I looked for the biaxial strain in the (001) plane that brings the volume per atom of MgZnCd3Te5 (Cm) to 33.21 Å³, within 0.06 Å³, using PBEsol in VASP 6.6.1 and trying one setting after another. I should add that I can only run the calculations at -2, -1, 0, +1 and +2 % and at nothing in between.

The first run, at 0 %, gave 32.70 Å³. Since the value was too low and stretching a crystal usually gives it more volume, the sensible next step was +1 %. It gave 32.98 Å³. A straight line through the last two runs reaches the target at about +1.8 %, and the nearest setting available is +2 %, which gave 33.25 Å³. This run, at +2 %, gave 33.25 Å³, which is close enough to 33.21 Å³, and so three runs were enough.

Here are all the runs I just described, in the order I made them:

```
strain (%)  volume per atom (Å³)
0                          32.70
1                          32.98
2                          33.25
```